Which of the films that contain gallium has the wanted electron affinity

Which of 9 films that contain gallium has an electron affinity of 4.181 eV, within 0.050 eV? We calculate the electron affinity for one candidate at a time with WC in GPAW 26.7.0. All crystal structures had been relaxed with r2SCAN before these calculations.

The table below shows the band gap of each candidate, as found in earlier calculations.

| candidate | crystal structure | film | band gap (eV) |
|---|---|---|---|
| Ga5Sb3As2(100) | Imm2 | 6.3 Å | 0.21 |
| GaCuS2(110) | I-42d | 7.5 Å | 1.46 |
| GaTlSe2(100) | I4/mcm | 11.9 Å | 0.66 |
| GaSb(10-10) | wurtzite | 7.5 Å | 0.53 |
| Ga2In3As5(100) | Imm2 | 4.2 Å | 1.61 |
| Ga2AsN(11-20) | R3m | 3.6 Å | 2.21 |
| GaInAsN(11-20) | P3m1 | 3.8 Å | 1.91 |
| GaAs(110) | zinc blende | 10.1 Å | 0.73 |
| GaInP2(11-20) | P3m1 | 10.0 Å | 1.38 |

Among films that contain gallium, those with a larger band gap mostly have a smaller electron affinity, according to earlier results. The search follows this.

We start with GaCuS2(110), which gives 3.916 eV. Since the value is too low, the next candidate has a smaller band gap. That is GaInP2(11-20), with 1.38 eV. Its result is 3.926 eV. The result falls short of the target, so a smaller band gap is needed. GaAs(110) has 0.73 eV and gives 4.213 eV. The target was 4.181 eV, and this crystal meets it. We stop after three runs.